Finding a crystal with a required change in volume per atom among point defects in crystals that contain sulfur

The task is to find, among 13 point defects in crystals that contain sulfur, a crystal whose change in volume per atom is -1.79 %, allowing a deviation of 0.20 %. We calculate the candidates one after another with PBE+D3(BJ) in Quantum ESPRESSO. Earlier calculations have already given the distance to the site's neighbours of every candidate. These values are collected in the following table.

| candidate | crystal structure | defect | mean distance to neighbours (Å) |
|---|---|---|---|
| SbSBr | Pnma | As-doped, cell of 24 atoms | 2.7292 |
| In4Te2SeS | P3m1 | P-doped, cell of 32 atoms | 2.5589 |
| Cd6TeS5 | P3m1 | 16.7% Li | 2.4592 |
| GaAgSO | Pmm2 | 25% Cl | 2.5837 |
| Sn2SeS3 | P3m1 | Sb-doped, cell of 24 atoms | 2.9454 |
| CuBiSCl2 | Cmcm | I-doped, cell of 30 atoms | 2.7889 |
| GaIn3Se3S | P3m1 | C-doped, cell of 32 atoms | 2.0083 |
| GaInSeS | P3m1 | 12.5% Sb | 2.6051 |
| Bi4SeS | P-3m1 | Cl-doped, cell of 36 atoms | 3.0059 |
| Sb2Te2S | P1 | Bi-doped, cell of 30 atoms | 2.7832 |
| Bi3Te2S | P-3m1 | 25% B | 2.5141 |
| BiSb3Te5S | R3m | As-doped, cell of 40 atoms | 2.7813 |
| GaIn3Se2S2 | P3m1 | I-doped, cell of 32 atoms | 2.8162 |

It helps to know a trend seen in earlier results for point defects in crystals that contain sulfur: a larger distance to the site's neighbours usually comes with a larger change in volume per atom. We rely on this trend when picking candidates. We begin with As-doped SbSBr. Its change in volume per atom comes out as 0.58 %. The result exceeds the target. Following the rule of thumb, we move to a smaller distance to the site's neighbours and calculate Cd6TeS5 with 16.7% Li, whose distance to the site's neighbours is 2.4592 Å. The result is -3.23 %. A straight line through the last two results places the target at a distance to the site's neighbours of about 2.5612 Å. Of the remaining candidates, P-doped In4Te2SeS comes nearest, with 2.5589 Å, and it gives -0.57 %. A linear estimate from the last two results suggests a distance to the site's neighbours of roughly 2.5132 Å. Among those left, Bi3Te2S with 25% B is the nearest, at 2.5141 Å. Its result is -1.78 %. This crystal meets the target within the tolerance, which concludes the search.